At which pressure does the volume per atom of ScAuSn (half-Heusler) reach 22.415 Å³, within 0.020 Å³? I answered this with r2SCAN calculations in VASP. Runs are possible at 0, 0.5, 1 and 1.5 GPa and at no other settings.

I began with 0 GPa and got 22.532 Å³. The result so far is too high. Since pressure lowers the volume per atom, I moved to 0.5 GPa, which gives 22.422 Å³. That is within the tolerance, so the search ends here.